## Share of K replaced by Rb and the lattice parameter a of KF (rock salt)

We seek the share of K replaced by Rb at which KF (rock salt) has a lattice parameter a of 5.4829 Å, within 0.0100 Å. The answer comes from PBEsol calculations in VASP 6.6.1. Only the settings 0, 25, 50, 75 and 100 % are available for runs.

The search begins at 25 %, with a result of 5.3981 Å. This is too low. One run does not show which way to go. So a second run is made at 0 %. It gives 5.3095 Å. The last two runs suggest, on a straight line, about 49 %. So the next run is at 50 %, the nearest setting. It gives 5.4762 Å. The value falls within the tolerance. The search took three runs in all.